Li2TaNbO6 (Fm-3m): the pressure that gives a mean nearest-neighbour distance of 2.0995 Å within 0.0020 Å is sought. Each run uses PBEsol in VASP 6.6.1. Only 0, 2.5, 5, 7.5 and 10 GPa are open for calculation.

First run at 0 GPa gives 2.1251 Å. Current result: too high. Because pressure usually brings the atoms closer together, 2.5 GPa is the setting to try next. The run gives 2.1164 Å.

The last two runs put the target at about 7.4 GPa on a straight line. The closest setting, 7.5 GPa, gives 2.1005 Å. Close enough to the target of 2.0995 Å. Search finished.